One candidate at a time, MACE-MPA-0 calculations in MACE give the elastic constant C12 of 15 crystals of four elements, until one reaches 40 GPa within 4 GPa. Values of the mean nearest-neighbour distance, known from earlier calculations, are available for every candidate:

| candidate | structure | mean nearest-neighbour distance (Å) |
|---|---|---|
| SnSbPS6 | R3 | 2.3544 |
| Mn6GaInC2 | P4/mmm | 2.1159 |
| HfNiBi2O6 | R3 | 2.1220 |
| Mg2ZnBeTe4 | R3m | 2.6426 |
| LiCuBi2S6 | R3 | 2.4829 |
| Mg2Mn4SeS5 | P3m1 | 2.4613 |
| ZrPbSeO2 | P4/mmm | 2.4144 |
| BaCaZr2O6 | Fm-3m | 2.2789 |
| LaScB2O6 | R-3 | 1.5687 |
| RuPbSO2 | P4/mmm | 2.2660 |
| MgGeSn2O6 | R3 | 2.1069 |
| MgZn2CdS4 | P3m1 | 2.4072 |
| Mg6CdTe5Se2 | R3m | 2.7294 |
| La2ScAlO6 | R-3 | 2.0425 |
| CsYCdN2 | P-4m2 | 2.5420 |

The choice of candidate follows a trend from earlier results for crystals of four elements: where the mean nearest-neighbour distance is larger, the elastic constant C12 is mostly lower.

First calculated is RuPbSO2. Its elastic constant C12 comes out as 183 GPa. With the value too high, Mg6CdTe5Se2 follows, with a larger mean nearest-neighbour distance of 2.7294 Å. It yields 30 GPa. Drawing a straight line through the last two results places the target near a mean nearest-neighbour distance of 2.6991 Å. Next is Mg2ZnBeTe4 (2.6426 Å), which gives 33 GPa. The linear estimate from the last two results is a mean nearest-neighbour distance of about 2.4401 Å. The closest remaining candidate is Mg2Mn4SeS5, with 2.4613 Å. It gives 42 GPa. That is within the tolerance, which ends the search with this crystal.